**Biaxial strain in the (0001) plane as a means of setting the static permittivity of TiZnO3 (R-3)**

Using the unnamed code with PBEsol, we determine the biaxial strain in the (0001) plane at which the static permittivity of TiZnO3 (R-3) comes to 31.21, allowing a tolerance of 0.30. Runs are limited to -1.2, 0, +1.2 and +2.4 %, and no intermediate settings are available.

At 0 %, the starting point, the result is 26.04. As the result is too low and the direction of change is not yet known, a second calculation follows at -1.2 %. It yields 24.43. This step went in the wrong direction. A run at +2.4 %, on the other side, gives 31.11. The target value is thus reached within the tolerance, and the search ends at this point.